Using PBEsol in VASP 6.6.1, we searched for the biaxial strain in the (10-10) plane at which the volume per atom of Cu (hcp) equalled 11.54 Å³ within 0.01 Å³. Only 0, +0.75, +1.5 and +2.25 % were open to calculation, so the answer had to be chosen from among these values.

The search started with a run at 0 %, which gave 11.36 Å³. At this stage the value was too low. It is known that stretching a crystal usually gives it more volume. The search therefore continued with +1.5 %, and the result was 11.53 Å³. This was within the tolerance of the target, and the search ended after two runs.